# The biaxial strain in the (001) plane at which FeNi3 (Cu3Au type) reaches a target density

The aim is to find the biaxial strain in the (001) plane that brings the density of FeNi3 (Cu3Au type) to 8.73 g/cm³ within 0.01 g/cm³. We calculate this with MACE-MPA-0 in MACE. We compute this quantity only at -1.2, 0, +1.2 and +2.4 %.

At 0 %, the calculation yields 8.63 g/cm³.
The value so far is too low. Since stretching a crystal usually lowers its density, the next run uses −1.2 %, which gives 8.73 g/cm³.
This run satisfies the tolerance and completes the search.